Among 15 crystals that contain oxygen I want to find one with a minimum direct gap of 1.7 eV, within 0.1 eV. The minimum direct gap is computed with revTPSS in VASP for one candidate after another. These values rest on structures that had already been relaxed, using PBEsol rather than the present method.

I already know the mean atomic mass of all candidates. Here it is:

```
candidate  structure  mean atomic mass (u)
Ba2ZrSnO6      Fm-3m                    58
SrMgSO           R3m                    40
TiSi3O8         P3m1                    22
Zr2SnPbO6     P4/mmm                    60
ScAlBi2O6     P4/mmm                    59
HfTiO4         P-4m2                    48
Ca2ZrTiO6        R3m                    32
BaTi2PbO6       Pmm2                    54
HfAl2PbO6      I-42m                    54
MgCd5O6         P31m                    57
NbSn2BiO6       Pmm2                    64
YBi2ClO4      P4/mmm                    76
CaTi2PbO6       Pmm2                    44
CaTiO3        I4/mcm                    27
Ba2ScTaO6     P4/mmm                    60
```

Earlier results for crystals that contain oxygen show that those with a higher mean atomic mass mostly have a smaller minimum direct gap. I use this to guide my choice.

For Ba2ZrSnO6, the first candidate, I find 4.5 eV.

The result is too high. The next candidate should have a higher mean atomic mass, so I take YBi2ClO4, with 76 u, and obtain 1.6 eV.

That meets the target 1.7 eV within the tolerance, so the search ends with this crystal.